### Search over biaxial strain in the (0001) plane for a target density in Mo4Te2SeS5 (P3m1)

The task for Mo4Te2SeS5 (P3m1) is to find the biaxial strain in the (0001) plane that brings its density to 6.280 g/cm³, within 0.020 g/cm³, using rev-vdW-DF2 calculations in VASP. Of all possible settings, only -4.5, -3, -1.5 and 0 % can be used in a run.

A first run is made at 0 % and gives 6.126 g/cm³.

Current result is too low, and stretching a crystal usually lowers its density. That points to -1.5 %, which comes out at 6.271 g/cm³.

This meets the tolerance. Search finished.